# Selecting among crystals that contain zinc by effective electron mass

This section looks for one among 11 crystals that contain zinc with an effective electron mass of 0.397 mₑ, within 0.010 mₑ. Candidates are calculated one at a time with PBEsol in GPAW. Below, the minimum direct gap of each candidate is given. All values stem from earlier calculations.

```
candidate     structure  minimum direct gap (eV)
Zn2Be2Te2SeS       P3m1                     1.02
Zn4TeS3              Cm                     0.86
Zn2BeHg3S6           Cm                     0.54
Zn4SiSnO8           I-4                     1.77
ZnHg2Te3             C2                     0.72
Zn2BeHgTe4           C2                     0.97
MgZn5Se3S3           Pm                     1.52
Zn2Cd4Se5S         P3m1                     0.59
Zn2Sn2SeS3         P3m1                     1.23
ZnCd3SeS3          P3m1                     0.66
ZnBeTe2            P3m1                     1.95
```

Among crystals that contain zinc, the minimum direct gap and the effective electron mass mostly rise together. So a larger minimum direct gap points to a larger effective electron mass. This guides the next choice.

The first calculation is for Zn2Cd4Se5S. Its effective electron mass is 0.072 mₑ. This is too low. So the next candidate should have a larger minimum direct gap. It is Zn4SiSnO8, with a minimum direct gap of 1.77 eV. It gives 0.253 mₑ. The value is too low. So the search moves to a larger minimum direct gap. The next candidate is ZnBeTe2 (1.95 eV), which gives 0.394 mₑ. This is the crystal that was looked for. The search ends here.